**Searching crystals of space group R3m that contain phosphorus for a target lattice parameter a**

Using PET-MAD-S 1.6+D3(BJ) in UPET, the lattice parameter a was computed candidate by candidate to find, among 11 crystals of space group R3m that contain phosphorus, one at 4.0084 Å within 0.0200 Å. The previously known mean atomic mass of the candidates is tabulated below.

| candidate | mean atomic mass (u) |
|---|---|
| Sn2AsP | 85.8 |
| Zn2PBr | 60.4 |
| Al3GaAsP3 | 39.8 |
| Al2Ga5As5P2 | 59.9 |
| Al2AsP | 40.0 |
| AlBPN | 20.7 |
| B7Sb4P3 | 46.8 |
| Al4SbP3 | 40.3 |
| AlGa3As3P | 61.5 |
| In5AsP4 | 77.3 |
| Ga5Sb2P3 | 68.5 |

Earlier results for crystals of space group R3m that contain phosphorus showed that those with a higher mean atomic mass mostly had a larger lattice parameter a. This trend guided the choice of candidates. The calculation for Al2Ga5As5P2, the first candidate, yielded 3.9465 Å. The value lay below the target, and the search moved to a higher mean atomic mass. The candidate Zn2PBr, with a mean atomic mass of 60.4 u, gave 3.9673 Å. This result was too low, so a crystal with a higher mean atomic mass was taken next: AlGa3As3P, with 61.5 u, gave 3.9504 Å. Contrary to the guiding tendency, the result for AlGa3As3P moved away from the target. Factors other than the mean atomic mass evidently played a role, and the search continued. To raise the result, we selected Ga5Sb2P3, whose mean atomic mass of 68.5 u was higher, and obtained 4.0165 Å. This crystal was therefore identified as the one sought, and the search ended after four runs.